# Finding the right elastic constant C44 among crystals that contain lithium

Which of these 14 crystals that contain lithium has an elastic constant C44 of 156.76 GPa, give or take 3.00 GPa? We work through them one by one with PET-MAD-S 1.6 runs in UPET 0.3.1. The table below gives the volume per atom of each candidate, taken from earlier calculations.

| candidate | structure | volume per atom (Å³) |
|---|---|---|
| LiYF4 | R-3m | 12.62 |
| CaLiInF6 | P-31c | 13.24 |
| LiTa2SbN4 | I-4m2 | 10.90 |
| Li2ZrWO6 | R3 | 10.67 |
| Li8TiO6 | P6_3cm | 9.41 |
| LiZn | CsCl type | 14.30 |
| LiTl | Fd-3m | 21.93 |
| Li2HfWS6 | R3 | 19.25 |
| LiAlS2 | P3m1 | 19.79 |
| CaLiMg2 | P4/mmm | 25.91 |
| Li2SbPO6 | R-3 | 8.73 |
| Li2ZnSiS4 | I-4 | 19.35 |
| Li6MgI8 | Fm-3m | 28.68 |
| LiSbSe2 | R-3m | 23.17 |

Earlier results for crystals that contain lithium show that those with a larger volume per atom mostly have a lower elastic constant C44, which helps pick the next candidate. We started with Li2ZnSiS4. Its elastic constant C44 comes out at 34.28 GPa. That falls short. Trying a smaller volume per atom with Li2SbPO6 (8.73 Å³) gives 155.16 GPa. So this crystal is the one the search was after. Done after two runs.